## Identifying a crystal with a target basal-plane lattice thermal conductivity at 300 K among crystals of space group R3m

Which of 13 crystals of space group R3m has a basal-plane lattice thermal conductivity at 300 K of 4.46 W/(m K), within 1.00 W/(m K)? We calculated the basal-plane lattice thermal conductivity at 300 K with PBEsol in VASP, one candidate at a time.

As a starting point, the table below lists the transverse speed of sound of each candidate as obtained in earlier calculations.

```
candidate    transverse speed of sound (km/s)
Mg2Cd2HgTe5                             1.544
Cd5TeSeS3                               1.711
In5Sb3P2                                2.039
InAlSb2                                 2.206
Al3In2As2P3                             3.058
InSiP                                   3.098
Al3B2As3P2                              3.852
GaAl3As4                                3.141
Mg2ZnCd2Te5                             1.677
Ga5Sb3P2                                2.663
AlGa2In2P5                              3.165
Al2GaIn2Sb5                             2.190
Al5Sb3P2                                3.017
```

Earlier results establish a tendency within crystals of space group R3m: those with a higher transverse speed of sound mostly have a higher basal-plane lattice thermal conductivity at 300 K. The candidates were chosen with this in mind. We began with AlGa2In2P5, for which the basal-plane lattice thermal conductivity at 300 K is 32.31 W/(m K). To lower the result, we selected a crystal with a lower transverse speed of sound: Mg2Cd2HgTe5, at 1.544 km/s. Its calculation yields 2.74 W/(m K). Linear estimation from the two most recent results points to a transverse speed of sound of about 1.638 km/s. Among the remaining crystals, Mg2ZnCd2Te5, with 1.677 km/s, is closest and gave 4.70 W/(m K). The result lies within the tolerance, and this crystal is therefore the one sought.